A screen of crystals that contain lithium for a chosen Young's modulus

Which of 11 crystals that contain lithium has a Young's modulus of 21 GPa, within 2 GPa? The Young's modulus is calculated for one candidate at a time with PBE+D3 in SIESTA. Values of the mean nearest-neighbour distance are already available for all candidates from earlier calculations and are summarized in the following table.

\begin{tabular}{lrr}
\hline
candidate & structure & mean nearest-neighbour distance (Å) \\
\hline
LiGaTe2 & I-42d & 2.6778 \\
LiAuO & I4/mmm & 1.9787 \\
LiBiO3 & R-3c & 1.9586 \\
LiInTe2 & I-42d & 2.7489 \\
LiBiO3 & R-3 & 2.1167 \\
KLi3Br4 & Pm-3m & 2.9341 \\
K3LiBr4 & Pm-3m & 3.2165 \\
Li2Ag2TeSe & P4mm & 2.7443 \\
Li4AsH & I4\_1/a & 1.9356 \\
NaLi3I4 & Pm-3m & 3.0455 \\
Li4PH & I4\_1/a & 1.9319 \\
\hline
\end{tabular}

The choice of the next candidate follows a tendency seen in earlier results for crystals that contain lithium, where a larger mean nearest-neighbour distance mostly goes with a lower Young's modulus.

The first candidate is LiGaTe2, with a Young's modulus of 41 GPa. Since the result is too high, the next candidate should have a larger mean nearest-neighbour distance. We choose KLi3Br4, with 2.9341 Å, and obtain 34 GPa. With the result above the target, we continue with K3LiBr4, whose mean nearest-neighbour distance is larger at 3.2165 Å. It gives 22 GPa. This crystal matches the target of 21 GPa within the tolerance and is the one that was looked for.